The aim was to find which of 12 cadmium-doped crystals had a change in volume per atom of 4.75 %, within 0.20 %. The change in volume per atom was calculated with MACE-MPA-0 in MACE 0.3.16 for one candidate at a time.

The following table records the distance to the site's neighbours of the candidates, taken from calculations made earlier.

| candidate | crystal structure | defect | mean distance to neighbours (Å) |
|---|---|---|---|
| GaIn2AsP2 | Imm2 | Cd-doped, cell of 30 atoms | 2.63 |
| InGaZnO4 | R3m | Cd-doped, cell of 28 atoms | 2.19 |
| BN | zinc blende | Cd-doped, cell of 54 atoms | 1.95 |
| Al6CoCu2Ag | P3m1 | Cd-doped, cell of 30 atoms | 2.79 |
| Ge | P6_3/mmc | Cd-doped, cell of 72 atoms | 2.60 |
| W | bcc | Cd-doped, cell of 32 atoms | 2.81 |
| KZnF3 | cubic perovskite | Cd-doped, cell of 40 atoms | 2.23 |
| ScAl2InO6 | R3 | Cd-doped, cell of 40 atoms | 2.26 |
| BaCaSb4 | Pm | Cd-doped, cell of 24 atoms | 3.00 |
| Sc2GaN3 | P-3m1 | Cd-doped, cell of 24 atoms | 2.32 |
| Sc3InN4 | P4/mmm | Cd-doped, cell of 32 atoms | 2.37 |
| Al2Ga2AsN3 | P3m1 | Cd-doped, cell of 32 atoms | 2.21 |

In earlier results for cadmium-doped crystals, crystals whose distance to the site's neighbours was larger mostly had a smaller change in volume per atom. Candidates were chosen with this in mind.

1. Starting with Cd-doped GaIn2AsP2, the calculation gave 1.29 %.
2. Being too low, the result led to the choice of Cd-doped InGaZnO4, a crystal with a smaller distance to the site's neighbours of 2.19 Å, which yielded 3.33 %.
3. As the value fell short of the target, the next candidate was Cd-doped BN, whose distance to the site's neighbours was smaller at 1.95 Å. The result was 4.76 %.

This crystal matched the target of 4.75 %, and the search ended after three runs.